Here the question is which of 11 crystals that contain aluminium reaches an effective hole mass of 0.59 mₑ within 0.03 mₑ, answered by calculating one candidate at a time with r2SCAN+rVV10 in VASP 6.6.1. For every crystal, the structure entering these calculations had first been relaxed with r2SCAN+D3(BJ).

The minimum direct gap of each candidate, known from earlier calculations, is listed in the following table.

```
candidate,structure,minimum direct gap (eV)
Al4B4AsN7,Pmm2,1.558
AlGeTe3,P-31m,1.464
AlB3PN3,P3m1,0.962
Al2GaTe3,C2/m,1.747
Al4Se3S,P3m1,2.678
Al2Ge4O11,P-1,2.937
Al4B4PN7,Pmm2,1.945
Al3Ga5Se8,P3m1,1.758
AlB4As2N3,Cm,1.734
Al8Se5S3,Cm,1.714
Al6Te2Se3S,Cm,1.509
```

Since, for crystals that contain aluminium, a larger minimum direct gap has mostly been found together with a larger effective hole mass, this trend served as a guide for the choice.

First in line is AlB3PN3, yielding 0.25 mₑ.

Below target. Next is AlGeTe3, chosen for its larger minimum direct gap (1.464 eV), with the result 0.31 mₑ.

Since the value is below the target, the next choice is Al8Se5S3, whose minimum direct gap is larger at 1.714 eV. The result is 0.58 mₑ.

Because this result lies within the tolerance, this crystal is the one sought, identified after three runs.